Calculations with HSE06@PBE, run in GPAW 26.7.0, were set up to find the thickness of a film with (110) faces at which the ionisation energy of AlP (zinc blende) reached 6.55 eV, give or take 0.02 eV. The structures used here had first been relaxed with PBEsol. Only a fixed set of settings was available for the simulations: 3.9, 7.7, 11.6 and 15.5 Å.

The search began at 11.6 Å, which gave 6.21 eV. Too low, and with only one point the direction was unknown. A second run at 3.9 Å gave 6.54 eV. That was close enough to 6.55 eV, and the search ended after two runs.